The task is to find, among 11 crystals that contain hafnium, a crystal whose Debye temperature is 533.55 K. A deviation of 10.00 K is allowed. The calculations use PBEsol in VASP, one crystal after another.

Earlier calculations give the volume per atom of each candidate. They are listed below.

| candidate | volume per atom (Å³) |
|---|---|
| HfSiGe2O8 (Immm) | 9.8 |
| SrHfS3 (cubic perovskite) | 23.7 |
| SrHf2CdO6 (Fm-3m) | 13.5 |
| Hf3VN4 (Pm-3m) | 10.8 |
| HfO2 (I4_1/amd) | 13.8 |
| HfSiC2 (P6_3mc) | 13.0 |
| ZrHf2TiN4 (I-4m2) | 11.0 |
| Hf4CN3 (Pm-3m) | 11.5 |
| BaNaHfNbO6 (F-43m) | 13.3 |
| HfAu (P4/nmm) | 18.7 |
| Hf2GeSnO8 (Immm) | 11.6 |

What do earlier results tell us? For crystals that contain hafnium, the Debye temperature is mostly lower when the volume per atom is larger. We pick candidates with this in mind.

The search begins with SrHf2CdO6, which gives 465.63 K.

The value falls short of the target. Next is Hf4CN3, with a smaller volume per atom, namely 11.5 Å³. The calculation gives 536.58 K.

This crystal is the one we were looking for.